Finding the biaxial strain in the (001) plane that gives GdScO3 (Pnma) a chosen density

The task: find the biaxial strain in the (001) plane at which GdScO3 (Pnma) has a density of 6.664 g/cm³, within 0.006 g/cm³. We calculate with rigid-ion Morse in LAMMPS 22 Jul 2025. We treat the settings as a discrete list: -1.5, -1, -0.5 and 0 %. A run at any value outside this list is not possible.

We begin at 0 %, which gives 6.544 g/cm³. The value so far is too low. Since stretching a crystal usually lowers its density, we move to -0.5 %, which gives 6.582 g/cm³. A linear estimate from the last two runs points to about -1.58 %. We run at -1.5 %, the closest setting we have, and get 6.661 g/cm³. With this value inside the tolerance, the search is complete after three runs.